The share of Br replaced by F is sought at which Cu2IBr (P3m1) has a mean nearest-neighbour distance of 2.2363 Å (tolerance 0.0090 Å). Runs are done with PBEsol in Quantum ESPRESSO. Only 0, 33.3, 66.7 and 100 % are available as settings for the runs.

Starting at 100 %, the result is 2.2194 Å. Setting 33.3 % was chosen next. The first run, at the end of the available range, had given a value below the target, which leaves only settings on one side. The run with 33.3 % gives 2.3336 Å.

The target lies between the results at 33.3 % and 100 %. The next run, at 66.7 %, gives 2.2644 Å. The search stops here without a result inside the tolerance. The target, 2.2363 Å, falls between the values from the neighbouring settings 66.7 % and 100 %. Setting 100 % gives the closest value, 2.2194 Å. By linear interpolation, the target would be reached at about 87 %.

Below is the complete list of runs, in the order in which they were performed.

```
share replaced (%)  mean nearest-neighbour distance (Å)
100                                              2.2194
33.3                                             2.3336
66.7                                             2.2644
```